We wish to identify which of 10 crystals of space group P-4m2 comes within 0.10 eV of a band gap of 3.08 eV. Each candidate is calculated separately in FLEUR with PBE. The crystal structures used here had previously been relaxed with PBEsol.

Before we begin, we collect the known values of mean atomic mass for all candidates in a table.

```
candidate   mean atomic mass (u)
Zr2CuSb3                   101.9
NiPd2PtSi2                  87.1
Cd4TeS3                     84.2
AlBN2                       16.5
AlBAs2                      46.9
AlBP2                       24.9
AlBSb2                      70.3
In2Ni2SnSb                  97.9
TaAlO4                      45.3
Ni3Pt3Sb2                  125.6
```

Within crystals of space group P-4m2, earlier results show that the band gap is mostly smaller when the mean atomic mass is higher. This observation guides the choice that follows. Our starting candidate is AlBP2, whose band gap is found to be 0.63 eV. Since the value is too low, the next candidate should have a lower mean atomic mass. We take AlBN2 (16.5 u) and find 3.06 eV. Its value matches the target of 3.08 eV within the tolerance, so this crystal is the one we sought.